To settle which biaxial strain in the (11-20) plane yields a band gap of 1.25 eV for Mg2Zn3CdO6 (P3m1), within 0.01 eV, a series of PBE calculations was run in Quantum ESPRESSO. Runs are available at -1, 0, +1 and +2 % and at no other settings.

The first run, at 0 %, gives 1.21 eV. This result is below the target, and one run alone cannot show which way the setting should move, so the next run is made at +1 %, giving 1.11 eV.

The result moved the wrong way, and a run on the other side at -1 % gives 1.25 eV. This result is close enough to the target of 1.25 eV, and the search stops.